## A crystal with a set density, sought among crystals of space group Cm

Which of 10 crystals of space group Cm has a density of 10.2 g/cm³, to within 0.2 g/cm³? To answer this, the density is calculated for one candidate at a time, with r2SCAN in VASP. For each candidate we already know the mean atomic mass, as listed below.

<table>
<tr><th>candidate</th><th>mean atomic mass (u)</th></tr>
<tr><td>NiPt3Si4</td><td>94.53</td></tr>
<tr><td>B2AsN</td><td>27.64</td></tr>
<tr><td>Ge4SnTe4Se</td><td>99.86</td></tr>
<tr><td>MnH4BrClO2</td><td>22.92</td></tr>
<tr><td>Ge6TeSe5</td><td>79.85</td></tr>
<tr><td>Cd5Se2S3</td><td>81.62</td></tr>
<tr><td>Si2GeC5</td><td>23.61</td></tr>
<tr><td>Cu2SnS3</td><td>57.00</td></tr>
<tr><td>AlGa2InPN3</td><td>44.28</td></tr>
<tr><td>Ta3NbAsP3</td><td>100.45</td></tr>
</table>

Within crystals of space group Cm, earlier calculations suggest that a higher mean atomic mass usually comes with a higher density. That tendency guides which candidate is tried next.

We start with Ge6TeSe5. Its density is 5.4 g/cm³. The result is below the target. We therefore move to a higher mean atomic mass and take Ta3NbAsP3 (100.45 u), which gives 10.3 g/cm³. Since this agrees with 10.2 g/cm³, the crystal sought has been found, after two runs.